Longitudinal speed of sound across crystals of space group Cm: looking for a match

Goal: among 11 crystals of space group Cm, one with a longitudinal speed of sound of 8.0 km/s, within 0.1 km/s. I run MACE-MPA-0 in MACE on the candidates one after the other. Listing the volume per atom of each candidate, taken from calculations done before:

```
candidate,volume per atom (Å³)
ZrTaNb5N7,11.3
Lu2NbAlO7,14.4
Ta3NbC5,12.3
Al3GaInAs3P2,23.4
Mg2Al3InO8,10.7
Al3B3Bi2SbAs3,21.8
Al2Ga2InAs2P3,22.9
GaIn5AsN5,17.1
In2Ni3Au2,17.1
FeCoPd2,13.8
AlGa2In3As6,26.6
```

Earlier results for crystals of space group Cm show that those with a larger volume per atom mostly have a lower longitudinal speed of sound. I use this to choose the next candidate.

Candidate 1 is Lu2NbAlO7. Result: 5.5 km/s.

To bring the value up I chose Mg2Al3InO8, whose volume per atom of 10.7 Å³ is smaller. Its result is 8.0 km/s.

Good enough: this crystal meets the target, and it took two runs.